We want the biaxial strain in the (010) plane at which SiGe11 (Cm) has a strain normal to the plane of −0.193 %, give or take 0.050 %, and find it with PBEsol in GPAW. Any answer must be taken from the settings that can actually be run, which are -1, -0.5, +0.5 and +1 %.

At −0.5 %, the first value obtained is 0.246 %. The value so far is too high. Since a crystal that is stretched in a plane usually gets thinner across it, the next run moves to +1 %, which gives −0.430 %.

Drawing a straight line through the last two results puts the target at roughly +0.47 %. We therefore run at +0.5 %, the closest setting available, and get −0.227 %. That is within the tolerance, and the search is complete.